We searched 12 crystals that contain titanium for a crystal whose longitudinal speed of sound equals 7.672 km/s to within 0.100 km/s, calculating one candidate at a time with PET-OMat-S in UPET. The mean nearest-neighbour distance of each candidate, known from earlier calculations, is listed below.

```
candidate          mean nearest-neighbour distance (Å)
Ti2AuPt (P4/mmm)                                  2.80
Ti2Ni3S2 (R-3m)                                   2.31
Zr3Ti2N5 (Immm)                                   2.19
K2TiWO6 (P4/mmm)                                  2.10
TiTaCu (P4/nmm)                                   2.71
TiWSnTe6 (Cm)                                     2.78
TiCrCN (Cm)                                       2.06
TiCoRuW (P4mm)                                    2.59
TiNbAl6 (P4/mmm)                                  2.72
Ti2Al5Ag (Amm2)                                   2.77
TiNb2Cu6Pt (P4mm)                                 2.61
TiVMoC2 (R3m)                                     2.09
```

For crystals that contain titanium, previous results indicated that a larger mean nearest-neighbour distance was mostly accompanied by a lower longitudinal speed of sound. This trend was used to choose the next candidate.

A first calculation for K2TiWO6 yielded a longitudinal speed of sound of 7.451 km/s. Since the value fell short of the target, the next candidate had a smaller mean nearest-neighbour distance. This was TiCrCN (2.06 Å), which gave 7.981 km/s. The value was above the target. A crystal with a larger mean nearest-neighbour distance, TiVMoC2 at 2.09 Å, was calculated next and yielded 7.676 km/s. The crystal TiVMoC2 met the target with 7.676 km/s, after three runs.